Adjustment of the minimum direct gap of MgO (rock salt) by variation of the thickness of a film with (001) faces

For MgO (rock salt), the thickness of a film with (001) faces is to be found at which the minimum direct gap comes to 3.670 eV, with a tolerance of 0.010 eV. The runs are done with PW91 in SIESTA 5.4.2. No settings other than 4.2, 6.3, 8.4 and 10.5 Å are accessible for the runs.

The first run is made at 10.5 Å, and 3.797 eV is obtained. Too high a value was returned by the first run, made at an extreme setting. This left settings on a single side, of which 8.4 Å was taken next. It gave 3.753 eV. The value moved toward the target without reaching it. Going further, to 6.3 Å, gives 3.663 eV. This result is accepted, as it falls within the tolerance of the target. The search required three runs.